To identify which of 10 crystals of space group I4/mmm reaches a Debye temperature of 432 K within 10 K, the Debye temperature is calculated candidate by candidate with MACE-MPA-0 as implemented in MACE.

The mean nearest-neighbour distance of each candidate, known from earlier calculations, is listed in the following table.

| candidate | mean nearest-neighbour distance (Å) |
|---|---|
| K5Sr2As3 | 3.364 |
| Co2Ni3Si10 | 2.328 |
| CoNiPt2 | 2.653 |
| Cr4FeRu3N2 | 2.043 |
| Al3Fe4 | 2.501 |
| Na5Au3O4 | 2.197 |
| Cs2Rb2Br2O | 2.984 |
| FeNi4Pt3 | 2.625 |
| Y2Al5In | 3.061 |
| NbAs2 | 2.790 |

For crystals of space group I4/mmm, it is known from earlier results that the Debye temperature is mostly lower where the mean nearest-neighbour distance is larger. This relation served as a guide in the search.

The search is begun with Cs2Rb2Br2O, giving 125 K. The result lies below the target. Accordingly, Cr4FeRu3N2, whose mean nearest-neighbour distance of 2.043 Å is smaller, is calculated next and gives 560 K. A straight-line estimate through the latest two results gives a mean nearest-neighbour distance of about 2.320 Å. Of the candidates not yet calculated, Co2Ni3Si10 lies nearest, at 2.328 Å, and yields 513 K. The last two results, joined by a straight line, indicate a mean nearest-neighbour distance of approximately 2.819 Å. The candidate closest to this, NbAs2 (2.790 Å), gives 432 K. The target of 432 K is reached within the tolerance, and the search was completed after four runs with this crystal.